We seek the pressure at which KAlMo2O8 (P-3m1) has a mean nearest-neighbour distance of 1.8518 Å, within 0.0010 Å. The answer comes from optB88-vdW calculations in SIESTA. The calculations can be done at 0, 1.5, 3, 4.5 and 6 GPa only.

At 4.5 GPa, the first run yields 1.8544 Å. The value so far is too high. It is known that pressure usually brings the atoms closer together. The next run therefore used 6 GPa and gave 1.8496 Å. Two neighbouring settings, 4.5 GPa and 6 GPa, bracket the target of 1.8518 Å. Their results both fall outside the tolerance. No other settings lie between them. The best is 6 GPa, with 1.8496 Å. Interpolating in a straight line gives about 5.3 GPa.